The question is which of 8 crystals of space group C2 that contain phosphorus has a band gap of 1.55 eV, within 0.07 eV. We calculate the band gap with PBE in SIESTA, one candidate at a time.

The table below lists the volume per atom of each candidate, taken from earlier calculations.

<table>
<tr><th>candidate</th><th>volume per atom (Å³)</th></tr>
<tr><td>In3As2P</td><td>28.83</td></tr>
<tr><td>TaNb3P4</td><td>16.03</td></tr>
<tr><td>Ta2AsPO10</td><td>13.57</td></tr>
<tr><td>Ga4In4Sb3As3P2</td><td>28.47</td></tr>
<tr><td>Al3InAs2P2</td><td>23.66</td></tr>
<tr><td>Sb2AsPO10</td><td>13.60</td></tr>
<tr><td>AlGa2InP4</td><td>22.50</td></tr>
<tr><td>Ta3NbP4</td><td>15.95</td></tr>
</table>

Among crystals of space group C2 that contain phosphorus, a larger volume per atom has mostly gone together with a smaller band gap in earlier results. That trend helps decide which candidate to try next. We started with Ga4In4Sb3As3P2, which gives 0.00 eV. That is too low, so the next candidate should have a smaller volume per atom. We chose AlGa2InP4, whose volume per atom is 22.50 Å³, and it gives 1.57 eV. This is within the tolerance, so this crystal is the one sought.